The minimum direct gap of Ge (diamond) should come to 1.86 eV, give or take 0.04 eV. We vary the thickness of a hydrogen-capped film with (001) faces and compute the minimum direct gap with PBE+D3(BJ) in VASP 6.6.1. The structures were relaxed beforehand with PBEsol. The search is limited to 5.7, 7.1, 8.5 and 9.9 Å. Runs at other settings are not possible.

A first calculation at 8.5 Å returns 1.22 eV. This is too low. One run does not show which way to go, so we try 9.9 Å. It gives 1.09 eV. Going this way does not help. At 7.1 Å, on the other side, the result is 1.49 eV. The last step went the right way but not far enough. The next run, at 5.7 Å, gives 1.84 eV. This is within the tolerance, so the search ends.

The runs appear below in the order in which they were done.

```
thickness (Å)  minimum direct gap (eV)
8.5                               1.22
9.9                               1.09
7.1                               1.49
5.7                               1.84
```